Problem: among 12 crystals that contain osmium, find one with a maximum zone-centre phonon frequency without LO shift within 20.00 cm⁻¹ of 234.43 cm⁻¹. Method: PBEsol, in the unnamed code, calculating one candidate after another.

The table below lists the mean nearest-neighbour distance for each candidate, taken from earlier calculations.

\begin{tabular}{lrr}
\hline
candidate & structure & mean nearest-neighbour distance (Å) \\
\hline
OsO2 & rutile & 1.94 \\
OsP2 & Pnnm & 2.27 \\
Ru3OsAs8 & C2/m & 2.44 \\
Ga3Os & P4\_2/mnm & 2.45 \\
Rb2OsBr6 & Fm-3m & 2.74 \\
ThOs2B2 & Fddd & 2.24 \\
CsRbOs4O12 & I-4m2 & 2.03 \\
Cs2OsBr6 & Fm-3m & 2.76 \\
OsRe3 & Pm-3n & 2.52 \\
OsGe & P2\_13 & 2.44 \\
Ba2AlOsO6 & Fm-3m & 2.12 \\
MnCoOsSi & F-43m & 2.49 \\
\hline
\end{tabular}

Earlier calculations on crystals that contain osmium show that the maximum zone-centre phonon frequency without LO shift mostly decreases as the mean nearest-neighbour distance increases. This rule, which we apply only to crystals that contain osmium, guides the choice.

1. For the first candidate, ThOs2B2, we obtain a maximum zone-centre phonon frequency without LO shift of 820.90 cm⁻¹.
2. This is too high, so we turn to a crystal with a larger mean nearest-neighbour distance: Rb2OsBr6, with 2.74 Å. It gives 222.23 cm⁻¹.

That matches the target of 234.43 cm⁻¹, and the search is complete.